**Finding the strain along [0001] under uniaxial stress that gives NaScO2 (R-3m) the wanted mean nearest-neighbour distance**

The task here is to find the strain along [0001] under uniaxial stress at which NaScO2 (R-3m) has a mean nearest-neighbour distance of 2.2284 Å, allowing 0.0010 Å either way. The calculations use PBE in VASP. I can only run the calculation at the following settings: -2.4, -1.2, 0, +1.2 and +2.4 %.

My first run is at 0 %. The result is 2.2257 Å. My result is too low at this point. Since stretching a crystal usually moves its atoms apart, the next setting should be +2.4 %. It gives 2.2359 Å. The runs at 0 % and +2.4 % bracket the target. A run at +1.2 %, in between, gives 2.2307 Å. No setting meets the tolerance. The target of 2.2284 Å lies between the results for 0 % and +1.2 %, which are neighbours, but neither is close enough. The closest is +1.2 %, with 2.2307 Å. A straight line between the two results reaches the target at about +0.6 %.